### Locating the thickness of a film with (111) faces that yields the required mean nearest-neighbour distance in CaF2 (fluorite)

To find the thickness of a film with (111) faces giving CaF2 (fluorite) a mean nearest-neighbour distance of 2.3688 Å (tolerance 0.0006 Å), a series of PBE calculations was carried out in VASP. Calculations are available only at 6.4, 9.6, 12.7 and 15.9 Å.

At 12.7 Å, the first calculation gives 2.3810 Å. Too high, but with only one point the direction is unclear. A second run at 6.4 Å gives 2.3689 Å. As this is within the tolerance around the target, the search ends.